**Log: band gap of Si5SnC6 (P3m1) as a function of biaxial strain in the (0001) plane**

I am searching for the biaxial strain in the (0001) plane that brings the band gap of Si5SnC6 (P3m1) to 1.05 eV, within 0.03 eV. Each run is a PBE calculation in GPAW. For this, I am restricted to runs at -2.4, -1.2, 0, +1.2 and +2.4 %.

Starting at 0 %, I get 0.95 eV.

Below target. One run is not enough to choose a direction, so next is -2.4 %, giving 0.63 eV.

The last two runs, joined by a straight line, point to about +0.8 %. The closest I can take is +1.2 %, which gives 1.05 eV.

Close enough to 1.05 eV. Search done.